Question: which of 11 sheets that contain molybdenum reaches an ionisation energy of 8.82 eV, within 0.10 eV? I answer it one calculation at a time, with PBE+D3(BJ) in GPAW.

From previous calculations, the candidates have the following mean nearest-neighbour distances:

| candidate | form | mean nearest-neighbour distance (Å) |
|---|---|---|
| CrMoGe2Te6 | single layer | 2.603 |
| V2WMoO10 | 2 layers | 1.721 |
| Mo2TeS3 | single layer | 2.451 |
| WMoTe4 | 2 layers | 2.734 |
| W2MoS6 | single layer | 2.406 |
| WMoSe4 | 3 layers | 2.530 |
| CdMoTeO6 | 2 layers | 1.867 |
| NbMoS4 | single layer | 2.422 |
| Mo2TeSe2S | 2 layers | 2.492 |
| MoSe2 | parallel, Se over Se | 2.528 |
| ZrMo2O8 | 2 layers | 1.782 |

I rely on a trend seen in earlier results for sheets that contain molybdenum: a larger mean nearest-neighbour distance usually means a lower ionisation energy. The first calculation, for Mo2TeSe2S, gives 5.20 eV. Below target. The next choice is ZrMo2O8, with a smaller mean nearest-neighbour distance of 1.782 Å, giving 8.82 eV. That is the crystal sought. I needed two runs to find it.